Calculations with PET-OMAD-S in UPET are run on one candidate at a time to find which of 11 crystals of space group P-3m1 that contain phosphorus has an elastic constant C33 of 83.54 GPa, within 6.00 GPa.

Earlier calculations give the following mean nearest-neighbour distance for each candidate.

| candidate | mean nearest-neighbour distance (Å) |
|---|---|
| BaMg2P2 | 2.75 |
| BaCd2P2 | 2.76 |
| Nb2BiPS4 | 2.47 |
| CaCd2P2 | 2.67 |
| Mg3P2 | 2.58 |
| SrZn2P2 | 2.55 |
| Al3AsP2 | 2.52 |
| CaZn2P2 | 2.50 |
| Ti3Mo3P4C2 | 2.34 |
| In6Sb5P | 2.94 |
| TaNb2P3 | 2.49 |

Earlier results for crystals of space group P-3m1 that contain phosphorus show that those with a larger mean nearest-neighbour distance mostly have a lower elastic constant C33, which guides the choice.

Candidate one is SrZn2P2: 121.06 GPa. The last result is too high, so a crystal with a larger mean nearest-neighbour distance comes next: Mg3P2, at 2.58 Å. It gives 96.10 GPa. Above target. Next is CaCd2P2, whose mean nearest-neighbour distance is larger, at 2.67 Å. It returns 89.08 GPa. This crystal is the one sought, and the search ends.